We want to know at which shear strain between [11-20] and [1-100] the mean nearest-neighbour distance of TaPI (P-6m2) reaches 2.6156 Å, within 0.0006 Å. We answer this with r2SCAN+D3(BJ) calculations in GPAW. Runs are available at 0, +1.5, +3 and +4.5 % and at no other settings.

The search opens with a run at +1.5 %, which gives 2.6203 Å.

The value lies above the target. One point does not show the direction of change, so we try +4.5 % next and get 2.6117 Å.

Fitting a straight line through the last two runs, we expect the target near +3.1 %. The closest setting available is +3 %, and there the result is 2.6159 Å.

The result is close enough to the target of 2.6156 Å, and no further runs are needed.